Tuning the formation energy of AlAgSe2 (I-42d) by share of Se replaced by S

The share of Se replaced by S required for AlAgSe2 (I-42d) to have a formation energy of −0.5724 eV/atom, within a tolerance of 0.0090 eV/atom, is found through a series of PBEsol calculations in VASP 6.6.1. Calculations are available only at the settings 0, 25, 50, 75 and 100 %.

At 50 %, the initial run gives −0.6628 eV/atom.
To learn which way to move from a value below the target, a second calculation is carried out at 75 %. It gives −0.7114 eV/atom.
A linear estimate from the last two results places the target near 3 %. The closest setting available, 0 %, yields −0.5742 eV/atom.
This satisfies the tolerance, which concludes the search.

All runs described above appear in the table below, in the order of their execution.

| share replaced (%) | formation energy (eV/atom) |
|---|---|
| 50 | −0.6628 |
| 75 | −0.7114 |
| 0 | −0.5742 |